**Searching crystals of space group P-62m for a target density**

We look for a crystal with a density of 10.86 g/cm³, allowing 0.40 g/cm³, among 14 crystals of space group P-62m. One candidate at a time is calculated with LAK in VASP. Before the search begins, the mean atomic mass is already available for every candidate, as shown below.

| candidate | mean atomic mass (u) |
|---|---|
| TaAs | 128 |
| YAlNi | 58 |
| TaP | 106 |
| Al2Ni | 38 |
| Al2Ir | 82 |
| TaC | 96 |
| Al2Pd | 53 |
| ScTa5 | 158 |
| BaCl2 | 69 |
| ScTi5 | 47 |
| Zr6FeTe2 | 95 |
| Zr6FeS2 | 74 |
| NaO | 19 |
| Pd2Si | 80 |

Within crystals of space group P-62m, the density has mostly been higher where the mean atomic mass is higher, according to earlier results. This rule, limited to crystals of space group P-62m, steers the choice of candidates.

For Pd2Si, the first candidate, the calculated density is 8.99 g/cm³.

The result falls short, and the next choice is TaP, whose mean atomic mass of 106 u is higher. It yields 9.62 g/cm³.

A linear estimate from the last two results places the target near a mean atomic mass of 157 u. The closest remaining candidate is ScTa5, at 158 u. It gives 13.06 g/cm³.

A straight line through the last two results puts the target at a mean atomic mass of about 125 u. Of the candidates left, TaAs comes nearest (128 u), and it gives 10.34 g/cm³.

After four runs, the search ends without a match. The results so far and the rule that guided the search place the wanted crystal at a mean atomic mass between 128 u and 158 u, yet none of the untried candidates falls in that range. The closest result was that of TaAs, at 10.34 g/cm³.